Among 10 crystals of three elements, we look for one with a formation energy of −2.83 eV/atom, to within 0.10 eV/atom. Each candidate is calculated in turn with WC, using SIESTA. From earlier calculations we already know the volume per atom of every candidate. They are collected here.

| candidate | structure | volume per atom (Å³) |
|---|---|---|
| CaSO4 | F-43m | 25.39 |
| Zn2TeS | R3m | 24.14 |
| HgPb2Te3 | P-3m1 | 31.51 |
| CuAuI2 | P3m1 | 30.44 |
| Ti2N2O | I4/mmm | 14.06 |
| Hf2AlC | R-3m | 16.33 |
| Mg3BeO4 | I-42m | 10.69 |
| K4LiF5 | R-3m | 16.62 |
| GaIn3P4 | P-43m | 24.47 |
| CaCd2S3 | Cmmm | 23.68 |

Among crystals of three elements, a larger volume per atom has mostly gone with a higher formation energy in earlier results. We use this to decide which candidate to try.

1. The search begins with CaSO4, whose formation energy turns out to be −2.04 eV/atom.
2. Too high. The next candidate, K4LiF5, has a smaller volume per atom of 16.62 Å³ and gives −2.81 eV/atom.

The search is complete after two runs, since this crystal meets the requirement.